The workflow calculates the density of 11 crystals that contain cobalt, one at a time. It stops when a result lies within 0.400 g/cm³ of 15.373 g/cm³. The calculations use PET-OMat-S in UPET.

Each candidate's mean atomic mass is available before the search starts. The values are as follows.

| candidate | structure | mean atomic mass (u) |
|---|---|---|
| TiNbCo2Si2 | P2_1/m | 52 |
| FeCoPt2 | P4mm | 126 |
| CoRu2 | CdI2 type | 87 |
| CoCuAu | P3m1 | 106 |
| CoMoGe | P-62m | 76 |
| YCoIr4 | Cmmm | 153 |
| ZnCoF4 | Cmmm | 33 |
| FeCo4 | Immm | 58 |
| MnCoPt6 | P4mm | 161 |
| Ta3AlCo6Ir2 | Cm | 109 |
| Co2Ni9Pt | P4/mmm | 70 |

The choice of candidates is guided by earlier results for crystals that contain cobalt. In these, the density is mostly higher when the mean atomic mass is higher.

The search starts with CoMoGe. The result is 9.305 g/cm³. The value is too low. FeCoPt2 is calculated next, because its mean atomic mass of 126 u is higher. The result is 15.385 g/cm³. Its result matches the target of 15.373 g/cm³ within the tolerance. This crystal is the one sought.